**Finding the biaxial strain in the (0001) plane that gives AlInO3 (R3m) a target bulk modulus**

The bulk modulus of AlInO3 (R3m) depends on the biaxial strain in the (0001) plane, and PBEsol runs in Quantum ESPRESSO are used to find where it reaches 176.57 GPa, within 2.00 GPa. The set of permitted settings is limited to -2.4, -1.2, 0, +1.2 and +2.4 %.

At 0 %, the first run yields 197.29 GPa.

This is too high, and one run does not show which way to go. A second run at +1.2 % gives 185.98 GPa.

The last two runs define a straight line that meets the target at about +2.2 %. The nearest possible setting, +2.4 %, yields 175.32 GPa.

With this result inside the tolerance, the workflow finishes after three runs.